# Finding the biaxial strain in the (100) plane at which AlBN2 (P-4m2) has the desired electronic permittivity

At what biaxial strain in the (100) plane does the electronic permittivity of AlBN2 (P-4m2) reach 4.87, within 0.01? This is determined by calculations with PBE in VASP 6.6.1. Calculations are possible at -2, -1, 0, +1 and +2 % and at no other settings.

The initial run at -1 % gives a value of 4.79. Too low. With one run only, the direction is unclear, and a second run at 0 % is made. It yields 4.83. A straight line through the last two runs reaches the target at about +1.0 %. The nearest setting available is +1 %, which gives 4.86. This agrees with the target of 4.87 within the tolerance. The search stops.

The following table gives every run described so far, in order of execution.

| strain (%) | electronic relative permittivity |
|---|---|
| -1 | 4.79 |
| 0 | 4.83 |
| 1 | 4.86 |